# A target Young's modulus among crystals of space group C222

The task: find one of 11 crystals of space group C222 whose Young's modulus is 82 GPa, within 10 GPa. We calculate candidates one by one with PET-OMAD-S in UPET 0.3.1. Earlier calculations give the formation energy of each candidate. The table lists them.

```
candidate     formation energy (eV/atom)
Ta2MoSi6                         −0.5617
YNb2V4Sn6                        −0.3048
In4Cu2AsPSe4                     −0.3340
Ti2WMoSi8                        −0.5760
NbV2Si6                          −0.5947
Zn6Te4SeS                        −0.4870
AlIn4BBi4P2                       0.1708
Si10SnC                           0.1122
HfMo2Si6                         −0.5497
Ta2WSi6                          −0.5063
Ta2NbGe6                         −0.3659
```

Among crystals of space group C222, a higher formation energy mostly goes with a lower Young's modulus, as earlier results show. This guides our next pick. The first candidate is Ti2WMoSi8. Its Young's modulus comes out as 289 GPa. Too high. YNb2V4Sn6 has a higher formation energy, −0.3048 eV/atom. Its result is 192 GPa. The result lies above the target. The next candidate needs a higher formation energy. We take Si10SnC (0.1122 eV/atom) and get 137 GPa. We need a lower value, so we move to a higher formation energy. AlIn4BBi4P2 has 0.1708 eV/atom and gives 51 GPa. Compare the remaining candidates with the range from 0.1122 eV/atom to 0.1708 eV/atom. The results so far and the search rule put the wanted formation energy inside this range. No untried candidate lies inside it. The search therefore ends without a result. Of the crystals computed, AlIn4BBi4P2 gives the closest value, 51 GPa.